For NiSi (Pnma), the aim is a volume per atom of 10.77 Å³ within 0.05 Å³. The pressure is varied, and each setting is calculated with PET-OMAD-S in UPET. The available settings for this search are 0, 5, 10, 15 and 20 GPa, so the answer has to be taken from these alone.

Starting at 0 GPa, we obtain 11.83 Å³. Because pressure lowers the volume per atom, a result that is too high tells us which side of the range to try next. We therefore choose 5 GPa and obtain 11.50 Å³.

A straight line through the last two runs reaches the target at about 16.1 GPa. The nearest available setting is 15 GPa, which gives 10.91 Å³. Since the result is closer but still short of the target, we continue to 20 GPa, which yields 10.66 Å³. Between 15 GPa and 20 GPa the result passes the target of 10.77 Å³, but neither of these neighbouring settings lands within the tolerance. The best available result is 10.66 Å³, from 20 GPa. Linear interpolation places the target at roughly 17.8 GPa.